**Tuning the band gap of YBe2N2Cl (P-6m2) by biaxial strain in the (0001) plane**

Calculations with PBE, run in Quantum ESPRESSO 7.5, were set up to find the biaxial strain in the (0001) plane at which the band gap of YBe2N2Cl (P-6m2) reached 0.96 eV, give or take 0.03 eV. Only a fixed set of settings was available for the simulations: -1.6, -0.8, 0, +0.8 and +1.6 %.

The first run, at 0 %, gave 1.11 eV. Too high, and with only one point the direction was unknown. A second run at -0.8 % gave 0.96 eV. With that, the target of 0.96 eV was met, and the search stopped.